# Searching crystals of space group Pmm2 for a set maximum zone-centre phonon frequency without LO shift

Which of 11 crystals of space group Pmm2 had a maximum zone-centre phonon frequency without LO shift of 327.0 cm⁻¹, within 10.0 cm⁻¹? We calculated one candidate after another with r2SCAN in VASP.

From earlier calculations, the candidates had the following values of volume per atom:

```
candidate   volume per atom (Å³)
ScCuSeO                    16.10
In3BAs2P2                  22.88
Si2GeSn                    24.12
ScCuSO                     14.79
CaPbPBr                    38.78
Ga4BiAs3                   24.83
YZrHf2                     24.58
ScCuTeO                    18.37
AlGa2InSb4                 30.55
Si7Sn                      21.66
Si2GeC                     15.52
```

We relied on a trend seen earlier for crystals of space group Pmm2, where those with a larger volume per atom mostly had a lower maximum zone-centre phonon frequency without LO shift.

For the first candidate, In3BAs2P2, the maximum zone-centre phonon frequency without LO shift came out as 584.7 cm⁻¹.

To bring the value down, we picked CaPbPBr, with a larger volume per atom of 38.78 Å³, and obtained 300.6 cm⁻¹.

To bring the value up, we picked AlGa2InSb4, with a smaller volume per atom of 30.55 Å³, and obtained 325.9 cm⁻¹.

That matched the target of 327.0 cm⁻¹, so the search stopped after three runs.